## Search over biaxial strain in the (110) plane for a given in-plane stress of AlCuS2 (I-42d)

Aim: find the biaxial strain in the (110) plane at which the in-plane stress of AlCuS2 (I-42d) reaches 2.6 GPa, within 0.5 GPa. Calculations with r2SCAN in the unnamed plane-wave code answer this. The available settings are -3, -1.5, +1.5 and +3 %. No other setting can be run.

Run 1 is at −3 %. It gives −5.0 GPa.

Result so far: too low. From physics, more stretching needs more tensile stress. The search therefore continues with −1.5 %, which gives −2.5 GPa.

Drawing a straight line through the last two results points to about +1.6 %. The next run is at +1.5 %, the nearest possible. It gives 2.4 GPa.

This is close enough. The search stops.

Below is the full list of runs, in the order they were carried out.

| strain (%) | in-plane stress (GPa) |
|---|---|
| −3 | −5.0 |
| −1.5 | −2.5 |
| 1.5 | 2.4 |